Goal: among 11 crystals that contain germanium, one with an effective electron mass of 0.22 mₑ, within 0.02 mₑ. Candidates run one by one with r2SCAN+rVV10 in VASP 6.6.1. The input structures are PBEsol relaxed structures. Each candidate already has a calculated band gap, listed below.

| candidate | structure | band gap (eV) |
|---|---|---|
| Si2Ge3SnN8 | Pm | 2.68 |
| Cu2GeS3 | Cc | 0.41 |
| LiGeBO4 | I-4 | 5.32 |
| SiGe2SnO8 | C2/m | 2.54 |
| GeTeO4 | Cmmm | 0.71 |
| Si3Ge4Sn3 | Cm | 0.36 |
| Ge3TeSeS | Cm | 0.41 |
| Mg2SiGeN4 | P2_1 | 4.02 |
| Zn2GeO3 | Cm | 1.69 |
| ZnGeP2 | I-42d | 1.37 |
| Cd2SiGeN4 | P2_1 | 1.77 |

In earlier results for crystals that contain germanium, the effective electron mass is mostly larger when the band gap is larger. This is used to pick candidates. Run 1 is Mg2SiGeN4, with effective electron mass at 0.31 mₑ. The result is too high, so Si2Ge3SnN8 follows, its band gap smaller at 2.68 eV. Result 0.31 mₑ. This is too high, so a crystal with a smaller band gap is taken next: Cd2SiGeN4, whose band gap is 1.77 eV. It gives 0.23 mₑ. That meets the target. The search ends with this crystal after three runs.